The task is to pick from 9 films that contain silicon one whose ionisation energy is 4.81 eV, to within 0.10 eV. I run r2SCAN calculations in VASP for one candidate after another. I did not relax the structures again, as this had been done beforehand with PBEsol.

Here is the band gap of each candidate as known from earlier calculations.

\begin{tabular}{lrrr}
\hline
candidate & crystal structure & film & band gap (eV) \\
\hline
Lu2Si2O7(110) & C2/m & 15.9 Å & 4.7 \\
Si3Ge(001) & P2/m & 6.7 Å, H-capped & 1.3 \\
TiSiC2(11-20) & P3m1 & 8.1 Å & 1.2 \\
SiGe(001) & C2/c & 13.9 Å, H-capped & 1.2 \\
Si2Sn(010) & Imm2 & 6.1 Å, H-capped & 1.3 \\
TiSiO4(001) & P2\_1 & 4.8 Å & 1.2 \\
ZrSiO4(110) & – & 9 Å, O at the surface & 4.8 \\
ZrSiSeO3(110) & – & 9 Å, Se at the surface & 1.6 \\
SnSiO4(010) & Pc & 10.7 Å & 3.3 \\
\hline
\end{tabular}

Earlier results for films that contain silicon show that those with a larger band gap mostly have a higher ionisation energy. I use this to choose the next candidate.

My first choice is ZrSiO4(110), which gives 8.19 eV.

The result is above the target. Next I try Si3Ge(001), whose band gap is smaller (1.3 eV), and obtain 4.76 eV.

This is the crystal I was looking for, found after two runs.